## A screen of crystals of space group P-6 that contain carbon by elastic constant C11

In this part we want to find which of 11 crystals of space group P-6 that contain carbon has an elastic constant C11 of 313 GPa, within 9 GPa. The elastic constant C11 is calculated for one candidate at a time with PET-OMat-S in UPET 0.3.1.

For each candidate, the formation energy is known from previous calculations:

\begin{tabular}{lr}
\hline
candidate & formation energy (eV/atom) \\
\hline
TaVCN & -0.58 \\
TaWCN & -0.39 \\
NbVC2 & -0.02 \\
Ta2VC3 & -0.08 \\
Ta3V2CrC6 & -0.03 \\
Ta2NbC3 & -0.15 \\
TaNbCN & -0.70 \\
TaNb2Cr3C6 & 0.13 \\
TaCrC2 & 0.12 \\
NbAlC2 & 0.46 \\
TaRuCN & 0.10 \\
\hline
\end{tabular}

Earlier results for crystals of space group P-6 that contain carbon show that those with a higher formation energy mostly have a lower elastic constant C11. We used this to guide which candidate to try.

1. First we calculated TaVCN: 423 GPa.
2. Since this is too high, the next candidate should have a higher formation energy. We chose Ta2NbC3 (−0.15 eV/atom) and got 378 GPa.
3. The value is above the target, so we picked TaRuCN, which has a higher formation energy (0.10 eV/atom). Its result is 227 GPa.
4. From a straight line through the last two results, the target lies at a formation energy of about −0.04 eV/atom. The nearest candidate left is Ta3V2CrC6, with −0.03 eV/atom, giving 364 GPa.
5. Following a straight line through the last two points, the target should be at a formation energy of roughly 0.02 eV/atom. NbVC2 (−0.02 eV/atom) is the closest remaining candidate, and it gives 320 GPa.

This crystal fits the target of 313 GPa, and the search ends after five runs.